## Setting pressure to reach a given lattice parameter b in Ta2O5 (Cmmm)

Target: lattice parameter b of Ta2O5 (Cmmm) at 12.94 Å ± 0.01 Å. Variable: pressure. Method PET-OMAD-S, program UPET. Runs are available only at 0, 1.5, 3, 4.5 and 6 GPa.

Run 1, at 0 GPa: 13.03 Å.

The result is too high, and pressure usually shortens the lattice parameters. That points to 1.5 GPa, which was run next and gives 13.00 Å.

Estimate by straight line: 4.5 GPa. Next run at 4.5 GPa: 12.94 Å.

The result is close enough to 12.94 Å. Search ends.